**Which pressure puts the volume per atom of VMnSbAs (P3m1) where we want it**

To find the pressure that brings the volume per atom of VMnSbAs (P3m1) to 16.40 Å³ (within 0.05 Å³), I ran a series of PBEsol calculations with GPAW. For this one, runs can be done at 0, 2, 4 and 6 GPa and nowhere in between.

Starting at 0 GPa, the run gives 17.03 Å³.

At this point the result is too high. The physics helps here: pressure lowers the volume per atom. So 4 GPa is the sensible next step, and it returns 16.40 Å³. The result is within the tolerance around the target, which ends the search after two runs.